Looking among 11 films that contain lead for an electron affinity of 3.09 eV within 0.05 eV. Electron affinity is calculated for one candidate at a time, with PBE in GPAW.

Each candidate already has a calculated band gap, listed below.

```
candidate,crystal structure,film,band gap (eV)
SnPbTeS(010),Cm,6.6 Å,0.5
Pb5SeS4(010),C2/m,8.6 Å,1.3
Pb2PF(11-20),R-3m,4.2 Å,1.1
Si2PbC3(100),Imm2,6.5 Å,0.3
SnPbTeSe(11-20),R3m,4.5 Å,1.1
TiSnPb2O6(100),I4/m,11.4 Å,2.0
SnPbTe3(11-20),R3m,6.5 Å,0.3
Cd4PbSe5(100),Imm2,8.9 Å,1.3
SnPb2TeS2(11-20),P3m1,6.5 Å,0.5
Pb3SeS2(110),I4/mmm,6.1 Å,1.4
CaPbB4C4(100),I422,10.8 Å,0.6
```

For films that contain lead, earlier results link a larger band gap mostly to a smaller electron affinity, which guides the next choice.

SnPbTe3(11-20) first: 4.41 eV.

The result is too high, so Pb3SeS2(110) follows, its band gap larger at 1.4 eV. Result 3.07 eV.

This crystal lies within tolerance of the target, and the search is complete.